Finding a crystal of a chosen formation energy among crystals of space group I-4m2

Sought: which of 9 crystals of space group I-4m2 has a formation energy of -0.381 eV/atom, within 0.090 eV/atom. The formation energy is calculated with PBE in VASP, one candidate at a time.

Known in advance for all candidates is the mean atomic mass, given in the following table.

```
candidate,mean atomic mass (u)
ZrTaCoSi2,77.46
ZrHf2SiO8,50.36
SrAlGa3,64.75
TaAl2Ni,73.40
Ti2SiSnO8,30.88
In5As2N3,76.60
SiGeO4,27.45
Hg5TeS4,125.88
TiCu2PbO4,55.77
```

Among crystals of space group I-4m2, a higher mean atomic mass has mostly gone with a higher formation energy in earlier results. The choice is guided by this. TiCu2PbO4 is calculated first. Its formation energy comes out as -1.255 eV/atom. Below target, so the next candidate has a higher mean atomic mass: ZrTaCoSi2 at 77.46 u, giving -0.449 eV/atom. This crystal meets the target. The search was completed in two runs.